Out of 10 crystals of space group C2, we want one whose mean nearest-neighbour distance comes to 2.06 Å, with a tolerance of 0.04 Å. The mean nearest-neighbour distance is computed with MACE-MPA-0 in MACE, one candidate after another. Each candidate comes with a known mean atomic mass, listed below.

| candidate | mean atomic mass (u) |
|---|---|
| Ga2In4Sb3As3 | 99.06 |
| Al2B4P3N3 | 19.35 |
| Zn6Te5S | 88.53 |
| LaB3O6 | 26.73 |
| ZnCu2GeSe2S2 | 60.90 |
| MgHfSi2O7 | 33.72 |
| Lu2Y2S5O | 70.41 |
| Ge2CO6 | 28.14 |
| ScInGe2O7 | 37.91 |
| ZrPtSi2Ge2 | 81.29 |

The choice is guided by what earlier results show for crystals of space group C2: where the mean atomic mass is higher, the mean nearest-neighbour distance is mostly larger as well. For Ga2In4Sb3As3, the first crystal we try, the result is 2.62 Å. The value is above the target, so we go to a lower mean atomic mass. ZnCu2GeSe2S2, with 60.90 u, gives 2.34 Å. Fitting a straight line to the last two results gives a mean atomic mass of about 22.74 u. The best match left is Al2B4P3N3 (19.35 u), which comes out at 1.76 Å. A straight line through the last two results puts the target at a mean atomic mass of about 40.84 u. Among the remaining candidates, ScInGe2O7 comes nearest (37.91 u), and it gives 1.83 Å. The search stops here with no hit. Judging from the results and the selection rule, the mean atomic mass of the wanted crystal should lie between 37.91 u and 60.90 u, and no candidate left on the list has a mean atomic mass in that window. For reference, the nearest value came from ScInGe2O7: 1.83 Å.